This search asks which of 12 crystals of space group I4/mmm that contain oxygen has a bulk modulus of 69 GPa to within 4 GPa. Candidates are calculated one by one with MACE-MPA-0, using MACE 0.3.16. Here are the mean nearest-neighbour distances of the candidates, from calculations done before.

```
candidate	mean nearest-neighbour distance (Å)
Li2Ta2PbO7	2.06
Bi2TeO2	2.58
HfTiTa2O8	2.15
Ba3Bi2O6	2.35
Sc2SeO2	2.29
Sc2CuO4	2.02
Sr8Sb4H2O	2.78
K2SrSb2O7	2.18
Ba4TaNbAl2O12	2.16
Sr3Ga2O6	2.10
Ce2CuO4	2.20
AgPt2BiO4	2.07
```

Among crystals of space group I4/mmm that contain oxygen, a larger mean nearest-neighbour distance has in earlier results mostly gone with a lower bulk modulus, and we use this to pick the next candidate.

We start with Li2Ta2PbO7, which gives 114 GPa.

This is too high, so we go to a crystal with a larger mean nearest-neighbour distance: Sc2SeO2, whose mean nearest-neighbour distance is 2.29 Å. It gives 85 GPa.

A straight line through the last two points reaches the target at a mean nearest-neighbour distance near 2.42 Å. The best match left is Ba3Bi2O6, with a mean nearest-neighbour distance of 2.35 Å, which gives 67 GPa.

This crystal meets the target of 69 GPa, so the search stops after three runs.